### Finding a crystal with a given electron affinity among films with (110) faces

We search 10 films with (110) faces for a crystal whose electron affinity is 2.7 eV to within 0.1 eV. Each candidate is calculated separately with vdW-DF-cx, using SIESTA.

Earlier calculations provide the band gap of all candidates, listed here.

```
candidate       crystal structure                     film  band gap (eV)
SiGe(110)             zinc blende          3.9 Å, H-capped            2.3
CaMgTe2(110)                    –   9 Å, Mg at the surface            0.9
Cu2Ag3Cl5(110)                  –  10 Å, Cu at the surface            0.8
LiAlF4(110)                 P-43m                    5.9 Å            6.8
Li2O(110)            antifluorite                   13.1 Å            3.6
AgCl(110)                       –  10 Å, Ag at the surface            1.0
Si(110)                   diamond          9.6 Å, H-capped            1.1
ZnSnP2(110)                 I-42d                    4.0 Å            1.1
GaBi(110)             zinc blende                    4.5 Å            0.7
CaTe(110)                       –   9 Å, Ca at the surface            1.8
```

Earlier results for films with (110) faces show that those with a larger band gap mostly have a smaller electron affinity, and we use this to guide the choice.

The search begins with GaBi(110), for which the electron affinity is 3.6 eV. The result lies above the target, so we pick SiGe(110), whose band gap of 2.3 eV is larger. Its result is 2.7 eV. With this result inside the tolerance, the search stops here, after two runs.